### Search among crystals that contain silver for a given formation energy

Candidates are 14 crystals that contain silver. Want formation energy at -0.4303 eV/atom, within 0.0600 eV/atom. r2SCAN in VASP 6.6.1, one at a time.

Below is the mean nearest-neighbour distance for every candidate, taken from earlier calculations.

| candidate | structure | mean nearest-neighbour distance (Å) |
|---|---|---|
| AlAg | Fd-3m | 2.801 |
| ZnInAgTe3 | Cm | 2.688 |
| AlAgSe2 | R3m | 2.414 |
| Cs2K3AgTeO2 | P-4m2 | 2.659 |
| ZnAgH2 | P4/mmm | 1.911 |
| CaAg | Cmcm | 3.016 |
| Ag2F | CdI2 type | 2.465 |
| InNiAgAu | F-43m | 2.772 |
| Ag2HgSiTeSe2O | Cm | 2.210 |
| Mg2GaAgSe4 | Pmn2_1 | 2.479 |
| InCuAg2 | P-6m2 | 2.759 |
| GaAgTe2 | I-42d | 2.679 |
| VAgO3 | R-3 | 1.870 |
| HfAg2PbO4 | P-6m2 | 2.164 |

For crystals that contain silver, a larger mean nearest-neighbour distance mostly goes with a higher formation energy. That is from earlier results. We use it to pick the next candidate.

Began with InCuAg2, which gives 0.1333 eV/atom. The value is too high. With a smaller mean nearest-neighbour distance of 2.465 Å, Ag2F is next and gives -0.8558 eV/atom. Linear estimate for mean nearest-neighbour distance: 2.591 Å. Cs2K3AgTeO2 is closest among those left, with 2.659 Å. Value -1.1171 eV/atom. Cs2K3AgTeO2 moved away from the target, against the rule of thumb. So mean nearest-neighbour distance is not all that counts. Search continues. Under target, so larger mean nearest-neighbour distance next. Candidate ZnInAgTe3, mean nearest-neighbour distance 2.688 Å. Result: -0.4242 eV/atom. So this crystal meets the target of -0.4303 eV/atom. Search finished after four runs.